At what strain along [0001] under uniaxial stress does FeRuBi2O6 (R3) reach a transverse strain of -0.8 %, within 0.1 %? To find out, I run calculations with SevenNet-l3i5 in SevenNet. The setup allows runs at -3, -1.5, +1.5 and +3 %, with no settings in between or beyond these.

Starting at +1.5 %, the calculation gives -0.4 %. So far the result is too high. It is known that a crystal that is stretched in one direction usually shrinks across it. That points to +3 % as the next setting, and it gives -0.8 %. This lies within the tolerance of the target, so the search ends here.